Goal: find the strain along [0001] under uniaxial stress that gives CdHgTeS (P3m1) a mean nearest-neighbour distance of 2.5951 Å, to within 0.0010 Å. Each run is a Stillinger-Weber calculation in LAMMPS. Calculations exist for -1.2, 0, +1.2 and +2.4 % and for no other settings.

The first run, at 0 %, gives 2.6015 Å. Because stretching a crystal usually moves its atoms apart, a result that is too high calls for a move toward -1.2 %. That run gives 2.5953 Å. That is close enough to 2.5951 Å. The search stops after two runs.